Determination of the pressure that yields a prescribed mean nearest-neighbour distance in Ni3Cu3Sn2 (R-3m)

The pressure at which the mean nearest-neighbour distance of Ni3Cu3Sn2 (R-3m) reaches 2.514 Å, within 0.003 Å, is sought here by calculations with PBE in the unnamed code. The settings considered here are restricted to 0, 5, 10 and 15 GPa.

A first calculation at 0 GPa gives 2.559 Å. It is known that pressure usually brings the atoms closer together. With the current value too high, the calculation was therefore repeated at 5 GPa, which yielded 2.534 Å.

A linear estimate from the last two runs places the target near 9.0 GPa. The closest setting available is 10 GPa, and it yields 2.513 Å. With this value, the target of 2.514 Å is met within the tolerance, so the search was ended after three runs.